The band gap of CdPbSeS (R3m) is to be brought to 0.67 eV, within 0.01 eV, by adjusting the biaxial strain in the (0001) plane. All runs use LDA in GPAW. Prior to these calculations, all structures were relaxed using r2SCAN+rVV10. Calculations are available only at the following settings: -1.5, 0, +1.5 and +3 %.

The search begins at 0 %, which gives 0.58 eV. The first value lies below the target. To determine which way to proceed, a second calculation is made at +3 %, giving 0.73 eV.

A straight line through the last two runs reaches the target at about +1.8 %. The nearest available setting, +1.5 %, gives 0.67 eV. This meets the target within the tolerance. The search concludes after three runs.